We are looking for a crystal among 10 crystals of two elements whose density is 4.2 g/cm³ to within 0.3 g/cm³. The density is calculated for one candidate after another, using PET-MAD-S 1.6 in UPET. To guide the search, we can use the mean atomic mass of each candidate, which is already known and given in the table.

```
candidate,structure,mean atomic mass (u)
CoP3,Im-3,37.96
ScAg,CsCl type,76.41
NbPd2,Immm,101.92
NiRu,R-3m,79.88
NbNi3,I4/mmm,67.25
V3Pd,Pm-3n,64.81
SiC,NiAs type,20.05
Au3Se2,P-42_1m,149.77
W4Mo,C2/m,166.26
PdSi,Pnma,67.25
```

Among crystals of two elements, earlier results show that the density is mostly higher when the mean atomic mass is higher. This guided which candidate we tried.

First we calculate ScAg, which gives 6.3 g/cm³. That lies above the target, so we move to V3Pd, which has a lower mean atomic mass of 64.81 u. The calculation gives 7.9 g/cm³. With V3Pd, the value went the wrong way, contrary to what the rule of thumb suggests. Evidently the mean atomic mass alone does not decide the outcome. We carry on. We need to bring the value down, so the next crystal should have a lower mean atomic mass. We pick SiC (20.05 u) and get 4.0 g/cm³. That matches the target of 4.2 g/cm³, and so this crystal is the one sought. The search took three runs in total.